Search for the strain along [001] under uniaxial stress that gives Cu2PdPtO4 (P2/m) a target density of states near the Fermi level

At which strain along [001] under uniaxial stress does Cu2PdPtO4 (P2/m) have a density of states near the Fermi level of 0.70 states/eV per atom? A deviation of up to 0.01 states/eV per atom is accepted. The search uses r2SCAN+rVV10 calculations run in VASP. Structures were not relaxed in this step. They had been relaxed beforehand with r2SCAN. Only the settings -3, -2, -1 and 0 % are available for runs.

Run 1: 0 %. Result: 0.74 states/eV per atom. Step one took the extreme setting. The value came out too high. This leaves settings on a single side. −2 % is chosen next. The result is 0.70 states/eV per atom. This lies within the tolerance. The search ends after two runs.